Consider 13 crystals of space group I4/mcm. Using r2SCAN in VASP 6.6.1, we calculate the maximum zone-centre phonon frequency without LO shift candidate by candidate until one reaches 238.7 cm⁻¹ within 7.0 cm⁻¹. Earlier calculations give the mean nearest-neighbour distance of each candidate, as listed in the table below.

| candidate | mean nearest-neighbour distance (Å) |
|---|---|
| BaTe2 | 3.0673 |
| GaInTe2 | 2.8379 |
| InSe | 2.8186 |
| InTlS2 | 2.7113 |
| TlS | 2.8255 |
| Hf2Ni | 2.6784 |
| TlBiSe2 | 3.0132 |
| Th2Pd | 3.0752 |
| Mn2P | 2.2638 |
| InTlSe2 | 2.8308 |
| Th2Ag | 3.1166 |
| InTlTe2 | 3.0348 |
| Zr2Ni | 2.7073 |

For crystals of space group I4/mcm, earlier results indicate that mean nearest-neighbour distance and maximum zone-centre phonon frequency without LO shift mostly run against each other. A larger mean nearest-neighbour distance tends to mean a smaller value of maximum zone-centre phonon frequency without LO shift, and we let this steer the search.

The search opens with Mn2P, whose maximum zone-centre phonon frequency without LO shift is 497.7 cm⁻¹. The value lies above the target, so the next candidate should have a larger mean nearest-neighbour distance. We take GaInTe2, with 2.8379 Å, and obtain 225.8 cm⁻¹. A straight line through the last two results puts the target at a mean nearest-neighbour distance of about 2.8107 Å. Of the candidates left, InSe comes nearest with 2.8186 Å, and it gives 233.8 cm⁻¹. This is the crystal we were looking for, and it took three runs to find it.